I want to find which of 13 crystals that contain selenium has a volume per atom of 21.002 Å³, within 0.500 Å³. I calculate the volume per atom one candidate at a time with MACE-MPA-0 in MACE.

The mean atomic mass is already known for every candidate and is listed below.

```
candidate,structure,mean atomic mass (u)
Cd2TeSe,R3m,107.8
In4TeSeS2,Fmm2,91.2
BaZnTeSe,R3m,102.3
ZnSe,zinc blende,72.2
Cd3SnSe2S2,P3m1,84.8
Ba3CaRu2Se9,P-3m1,91.0
MgSe,NiAs type,51.6
SnPb3Se4,Pm-3m,132.0
VSbSe2O2,Cmmm,60.4
ZrTiSe2S2,Cmmm,60.2
Sr5TeSe4,I4/m,88.2
Zr3HfSe8,C222,90.3
Ta4FeTe4Se4,F-43m,123.5
```

Earlier results for crystals that contain selenium show that those with a higher mean atomic mass mostly have a larger volume per atom. I use this to guide the choice.

I start with Zr3HfSe8, which gives 27.514 Å³. Too high, so I move to a lower mean atomic mass and pick ZrTiSe2S2 (60.2 u). The result is 22.884 Å³. To bring the value down I go to a lower mean atomic mass: MgSe at 51.6 u gives 21.061 Å³. This crystal meets the target within the tolerance, and I stopped after three runs.